Using VASP 6.6.1 with r2SCAN, I searched for the strain along [111] under uniaxial stress at which the volume per atom of Hf4CoIr3Sb4 (P-43m) comes to 20.05 Å³, within 0.03 Å³. The settings we could run are -3, -1.5, 0, +1.5 and +3 %. Nothing in between was computed.

At 0 % the result is 20.17 Å³. Stretching a crystal usually gives it more volume. Given that the value is too high, -3 % is the sensible next setting, and it gives 19.92 Å³. Drawing a straight line through the last two results puts the target near -1.4 %. I ran the nearest setting, -1.5 %, and got 20.04 Å³. Good enough. The search ends here, after three runs in total.